This search seeks the pressure for which Sb2TeSe2 (R-3m) has a band gap of 0.959 eV, with a tolerance of 0.020 eV. Each run is an mTASK calculation performed in VASP 6.6.1. All structures were first relaxed using HSE06+D3, and the present calculations were performed on these relaxed structures. Calculations are available only at the following settings: 0, 0.5, 1 and 2 GPa.

A first calculation is made at 0.5 GPa and returns 0.849 eV.

This is below the target, and a single run does not show in which direction to move. A second run is therefore made at 0 GPa, giving 0.964 eV.

This agrees with the target of 0.959 eV within the tolerance, and the search ends after two runs.

An interpolation between runs places the exact value of 0.959 eV at approximately 0.022 GPa.